### Finding the pressure that gives Al2SbP (R3m) a set lattice parameter a

The task: find the pressure that gives Al2SbP (R3m) a lattice parameter a of 4.1464 Å, within 0.0020 Å. We calculate with RPBE in VASP. The runs exist for 0, 0.5, 1 and 2 GPa, and for no other settings.

We start at 0 GPa. The result is 4.1714 Å.

Here pressure usually shortens the lattice parameters. Our result is too high, so 1 GPa is the sensible next step. It yields 4.1474 Å.

This is close enough. We end the search here.